Search over thickness of a film with (110) faces for CdTe (zinc blende). Target electron affinity: 3.76 eV ± 0.01 eV. Method PBE, program CP2K 2026.2. Structures were relaxed beforehand with PBEsol. Runs are possible only at 6.9, 9.2, 11.5 and 13.8 Å.

The first calculation, at 11.5 Å, returns 3.67 eV.

The value falls short of the target. A probe at 13.8 Å returns 3.76 eV. This result is close enough to 3.76 eV, and the search ends.